At which strain along [001] under uniaxial stress does VSnSe4 (P2/m) attain a volume per atom of 22.40 Å³, within 0.01 Å³? The question was addressed by a series of PBE+D3(BJ) calculations in VASP 6.6.1. Runs can be carried out at 0, +1.2, +2.4 and +3.6 % and at no other settings.

An initial calculation at +3.6 % resulted in 22.60 Å³.

As the result is too high and stretching a crystal usually gives it more volume, the search was moved accordingly. With +2.4 %, 22.53 Å³ was obtained.

A linear estimate from the last two results places the target near +0.2 %. The closest available setting is 0 %, which gave 22.40 Å³.

With this result inside the tolerance, the search was concluded after three runs.